We want the biaxial strain in the (001) plane at which Ti5S8 (C2/m) has a density of 3.369 g/cm³, with a tolerance of 0.009 g/cm³. Each run is an r2SCAN calculation in GPAW 26.7.0. Only the following settings can be used in a run: -1.2, 0, +1.2 and +2.4 %.

We start at 0 %. The result is 3.491 g/cm³. The next run uses +2.4 % and gives 3.367 g/cm³. This choice follows from two facts: the value so far is too high, and stretching a crystal usually lowers its density. This lies within the tolerance around the target, and the search is complete after two runs. Exactly 3.369 g/cm³ would lie at about +2.36 %, by interpolation between the runs.